Question: which thickness of a film with (10-10) faces brings the band gap of CdTe (wurtzite) to 1.385 eV, within 0.030 eV? We use MS2 calculations in GPAW 26.7.0 to find out. The structures used here come from an earlier relaxation with PBEsol, which is another method. Pick the setting from this list: 4, 7.9, 11.9 and 15.8 Å. Other values cannot be run.

The search starts at 11.9 Å, with a result of 1.476 eV.
The result is above the target. To find the direction, we run at 4 Å. This gives 1.944 eV.
The result moved away from the target. So we turn around and run at 15.8 Å. The result is 1.381 eV.
We are close enough to 1.385 eV now, so we stop. In total we made three runs.